Target volume per atom for Mg2Pb (antifluorite), varying the share of Pb replaced by Si

This search looks for the share of Pb replaced by Si that brings the volume per atom of Mg2Pb (antifluorite) to 20.928 Å³, within 0.300 Å³, using LDA in CP2K 2026.2. We can run at 0, 25, 50, 75 and 100 %, nothing in between.

Run one is at 25 % and gives 24.674 Å³. Too high, with no direction known from one run. Second run at 75 %: 22.062 Å³. The last two runs give a linear estimate of about 97 %. Nearest available: 100 %, with 20.806 Å³. Close enough to 20.928 Å³, and the search stops here.

Runs described so far, listed in the order made:

```
share replaced (%)  volume per atom (Å³)
25                                24.674
75                                22.062
100                               20.806
```